The aim is to find the share of I replaced by Br that gives Cd2I3Cl (single layer) a lattice parameter a of 8.3394 Å, within 0.0200 Å. This is worked out with a series of calculations using PBE in CP2K. The choice is limited to the settings that can actually be calculated, namely 0, 33.3, 50, 83.3 and 100 %.

A first calculation at 83.3 % yields 8.1101 Å. That lies below the target. To see which way to go, a second run is made at 33.3 %, and it gives 8.3332 Å. This meets the target of 8.3394 Å within the tolerance, so no further runs are needed. In all, the search took two runs.